At which strain along [1-100] under uniaxial stress does the mean nearest-neighbour distance of MgS (P6_3mc) come to 2.461 Å, within 0.001 Å? Calculations with MACE-MPA-0, run in MACE, are used to find out. The settings open to calculation are limited to -1.5, -1, -0.5 and 0 %.

The initial calculation, at 0 %, returns 2.469 Å. At this stage the result is too high. It is known that stretching a crystal usually moves its atoms apart, so the search moved to −0.5 %, which gave 2.466 Å. A straight line through the last two runs reaches the target at about −1.33 %. The nearest available setting is −1.5 %, which gives 2.461 Å. The result is within the tolerance, and no further runs are needed.